**Finding the strain along [001] under uniaxial stress that sets the volume per atom of PbTiO3 (P4mm)**

We look for the strain along [001] under uniaxial stress at which PbTiO3 (P4mm) has a volume per atom of 12.74 Å³, within 0.01 Å³. The runs use PBEsol in GPAW. The available settings are -1.5, -0.75, 0, +0.75 and +1.5 %. No other settings can be run.

We start at +0.75 %. The result is 12.69 Å³. Because stretching a crystal usually gives it more volume, a result that is too low calls for a move toward +1.5 %. That run gives 12.74 Å³. That is close enough to 12.74 Å³. The search stops after two runs.